### The electron affinity of films with (110) faces compared with a target value

Sought: a crystal among 10 films with (110) faces whose electron affinity is 4.214 eV, within 0.100 eV. The electron affinity is obtained with PBE in GPAW 26.7.0, for one candidate at a time.

Earlier calculations provide the band gap of every candidate. The values are shown below.

| candidate | crystal structure | film | band gap (eV) |
|---|---|---|---|
| Ga5Bi2Sb3(110) | – | 11 Å, Bi at the surface | 0.3 |
| AlSb(110) | zinc blende | 11.0 Å | 0.6 |
| Mg2ZnCdO4(110) | P4mm | 11.1 Å | 0.9 |
| GePb(110) | zinc blende | 4.5 Å | 0.3 |
| VCrO4(110) | I4_1md | 6.8 Å | 0.3 |
| CdGeAs2(110) | I-42d | 6.4 Å | 0.5 |
| LiCl(110) | rock salt | 10.7 Å | 5.2 |
| Sn(110) | diamond | 7.0 Å, H-capped | 0.7 |
| SiGeSn2(110) | Imm2 | 12.4 Å, H-capped | 0.6 |
| NaCl(110) | rock salt | 12.1 Å | 4.3 |

The choice was guided by earlier results for films with (110) faces, in which the electron affinity is mostly smaller where the band gap is larger. The first candidate is CdGeAs2(110), and its electron affinity comes out as 4.609 eV. A crystal with a larger band gap is required, as the last value is too high. Mg2ZnCdO4(110), whose band gap is 0.9 eV, yields 3.796 eV. The straight line through the two latest results indicates a band gap of about 0.7 eV. Among those left, Sn(110), at 0.7 eV, is nearest. It yields 3.997 eV. A crystal with a smaller band gap is required, as the last value is too low. AlSb(110), whose band gap is 0.6 eV, yields 4.261 eV. The target of 4.214 eV is matched within the tolerance by this crystal, and the search was closed after four runs.